Task: among 9 crystals that contain titanium, find one with a heat capacity at 300 K of 18.4 J/(K·mol of atoms), within 0.2 J/(K·mol of atoms). Method: PET-OMAD-S. Program: UPET. One candidate per run.

Table: volume per atom for each candidate, from earlier calculations.

```
candidate,structure,volume per atom (Å³)
TiTaNb2,Heusler,17.236
Zr2TiB6,R-3m,9.563
TiCu,P4/nmm,13.817
TiAl3,I4/mmm,15.597
TiGa,P4/mmm,15.108
TiRu,CsCl type,14.105
HfTi2C3,I4/mmm,10.796
Ti2PtW,P4/mmm,15.220
TiS,NiAs type,14.252
```

For crystals that contain titanium, earlier results link volume per atom and heat capacity at 300 K. A larger volume per atom mostly comes with a higher heat capacity at 300 K. The choice below follows this.

Run 1 is for TiTaNb2. It gives 24.4 J/(K·mol of atoms).

The result is too high. Next is a crystal with a smaller volume per atom: HfTi2C3, with 10.796 Å³. It gives 18.3 J/(K·mol of atoms).

This crystal is the one sought. The search ends.